# A crystal of required formation energy, sought among crystals that contain vanadium

Which of 9 crystals that contain vanadium has a formation energy of -0.43 eV/atom, within 0.06 eV/atom? The formation energy is calculated for one candidate at a time with r2SCAN in the unnamed code.

The mean nearest-neighbour distance of each candidate is known from earlier calculations and is listed below.

<table>
<tr><th>candidate</th><th>structure</th><th>mean nearest-neighbour distance (Å)</th></tr>
<tr><td>V3Ru</td><td>Cmcm</td><td>2.541</td></tr>
<tr><td>NbVO4</td><td>I4_1md</td><td>1.959</td></tr>
<tr><td>VPbO2</td><td>R-3m</td><td>2.153</td></tr>
<tr><td>Ti2V2Si4As3P</td><td>I4mm</td><td>2.529</td></tr>
<tr><td>ZrVN2</td><td>Pmm2</td><td>2.163</td></tr>
<tr><td>VCo2SiGe</td><td>Cmcm</td><td>2.328</td></tr>
<tr><td>ZrTi2VN4</td><td>P4/mmm</td><td>2.061</td></tr>
<tr><td>Zr3Hf2VN6</td><td>C2</td><td>2.227</td></tr>
<tr><td>VMoSi4</td><td>C2/m</td><td>2.560</td></tr>
</table>

Among crystals that contain vanadium, a larger mean nearest-neighbour distance has mostly gone with a higher formation energy in earlier results, and the choice is guided by this. The first calculation, for Ti2V2Si4As3P, yields -0.56 eV/atom. The result falls short of the target. The next candidate is therefore VMoSi4, whose mean nearest-neighbour distance is larger at 2.560 Å, and it yields -0.43 eV/atom. As the value meets the target of -0.43 eV/atom within the tolerance, the search ends with this crystal.